## Y2O3 (R-3c) and share of Y replaced by Ga: a step-by-step search for a wanted formation energy

This search asks which share of Y replaced by Ga gives Y2O3 (R-3c) a formation energy of -2.12 eV/atom, with a tolerance of 0.09 eV/atom. The answer comes from a series of calculations with PBE in CP2K. Only 0, 25, 50, 75 and 100 % are available as settings for the runs, and any answer must be chosen from among them.

A first run at 100 % gives us -1.77 eV/atom.

Since the first run sat at the edge of the available settings and its value was too high, all remaining candidates lie on one side. Of these, 50 % comes next, and it gives -2.64 eV/atom.

A straight line through the last two runs reaches the target at about 80 %. The nearest setting available is 75 %, and it gives -2.17 eV/atom.

That result is close enough to the target, -2.12 eV/atom, and the search ends after three runs.